### Crystals that contain lithium: screening for a target longitudinal speed of sound

Which of 15 crystals that contain lithium has a longitudinal speed of sound of 4.16 km/s, within 0.08 km/s? We calculate the longitudinal speed of sound one candidate at a time with PET-MAD-S 1.6 in UPET 0.3.1. Earlier calculations give the volume per atom for each candidate, as the table lists.

\begin{tabular}{lr}
\hline
candidate & volume per atom (Å³) \\
\hline
Li4PbSe2I2 (P4/mmm) & 27.80 \\
LiI (rock salt) & 26.84 \\
Cs4LiAgBi2 (Amm2) & 44.55 \\
CaLiIn2 (F-43m) & 23.82 \\
NaLiVBiO6 (R3) & 11.85 \\
Ca2Li2AsP (Pmm2) & 20.59 \\
Li4GeCS6 (Cm) & 19.95 \\
Li3NbS4 (P-43m) & 28.05 \\
LiZnPTe4 (I-4) & 31.49 \\
Ba2Li2CS (P-6m2) & 21.83 \\
LiCuAu (Imma) & 15.89 \\
Li2S3 (Cmc2\_1) & 18.95 \\
Na5LiBr2Cl4 (C2) & 22.60 \\
Li4Br3Cl (Pm-3m) & 19.54 \\
BaNaLi4Si2 (Pmm2) & 22.44 \\
\hline
\end{tabular}

For crystals that contain lithium, earlier results show that the longitudinal speed of sound mostly falls as the volume per atom rises, with a larger volume per atom giving a lower longitudinal speed of sound. This steers the search. The first candidate is Li4GeCS6, and its longitudinal speed of sound comes out at 4.49 km/s. We are above the target and move to a larger volume per atom: Na5LiBr2Cl4, at 22.60 Å³, yields 4.20 km/s. The result identifies this crystal as the one sought, which completes the search.